Determination of the biaxial strain in the (001) plane that yields a target strain normal to the plane in CsAgO (I4/mmm)

The target is a strain normal to the plane of 0.735 % for CsAgO (I4/mmm), within 0.100 %. The corresponding biaxial strain in the (001) plane is located by a sequence of PBE calculations in the unnamed code. Within the present scheme, calculations are possible exclusively at -2, -1, +1 and +2 %.

The first run, at +1 %, gives −0.737 %. The current value is too low. It is known that a crystal that is stretched in a plane usually gets thinner across it. The search therefore moves to −2 %, which yields 1.461 %. From a linear estimate based on the last two runs, the target lies at about −1.0 %. The next run is therefore made at −1 %, the nearest available setting, and gives 0.737 %. The result is within the tolerance, so the search is complete after three runs.